## Finding the biaxial strain in the (111) plane that gives LiF (rock salt) the wanted band gap

This part concerns LiF (rock salt). Using PBEsol0 calculations in PySCF 2.15.1, I search for the biaxial strain in the (111) plane at which its band gap is 11.92 eV, give or take 0.03 eV. The starting point was a set of structures relaxed earlier with PBEsol. Runs are possible only at -2, -1, 0, +1 and +2 %, so the answer has to come from these settings.

I started at 0 %, which gives 12.11 eV. The result lies above the target. To find out which way to go, I added a run at +1 %, with a result of 11.90 eV. This result lies within the tolerance, and I ended the search at this point. The runs, interpolated, give about +0.90 % as the setting for exactly 11.92 eV.